Search over biaxial strain in the (0001) plane for a target minimum direct gap in AlGaInP3 (P3m1)

Sought here is the biaxial strain in the (0001) plane at which AlGaInP3 (P3m1) attains a minimum direct gap of 1.07 eV, within 0.01 eV, as calculated with PBE in FLEUR. The crystal structures were relaxed with PBEsol before these calculations. For this search, the permitted settings are 0, +1, +2 and +3 % and no others.

At +3 %, the first run gives 0.87 eV.

Because the opening run already used the outermost setting and came out too low, the search could move in one direction only. The next run used +1 %, with the result 1.07 eV.

This lies within the tolerance, and the search ends here.